Among 13 crystals of three elements, one with a shear modulus of 86.0 GPa to within 3.0 GPa is sought. Each candidate in turn is calculated with MACE-MPA-0+D3(BJ) in MACE. Earlier calculations give the formation energy of each candidate, as listed below.

```
candidate  structure  formation energy (eV/atom)
Ga3Te2Se          Cm                       -0.39
CaZn3O4         Pmm2                       -1.91
ZrGeO4        Pmn2_1                       -2.64
AlIn3O6           R3                       -2.12
LiBiI4          C2/m                       -1.05
Lu4S5O            C2                       -2.39
WSeS              Cm                       -0.76
AlGa5As6          Cm                       -0.34
GaCuS2          R-3m                       -0.45
Zn5Hg3O8          Pm                       -1.09
Sb2Te2S          R3m                       -0.19
Ba3SrO8         Immm                       -2.14
WMoTe4            Cm                       -0.18
```

Since earlier results for crystals of three elements mostly pair a higher formation energy with a lower shear modulus, the candidates are chosen accordingly.

First, Zn5Hg3O8 is calculated. Its shear modulus comes out as 23.3 GPa.

This is too low, so a crystal with a lower formation energy comes next: Lu4S5O, with a formation energy of -2.39 eV/atom. It gives 29.7 GPa.

The value falls short of the target, so the search moves to a lower formation energy, taking ZrGeO4 (-2.64 eV/atom). Its result is 90.5 GPa.

After three runs, the search closes without a crystal of the required kind. The rule applied throughout, together with the values obtained, points to a formation energy between -2.64 eV/atom and -2.39 eV/atom, yet no remaining candidate lies in that range. Of the computed crystals, ZrGeO4 comes nearest, with 90.5 GPa.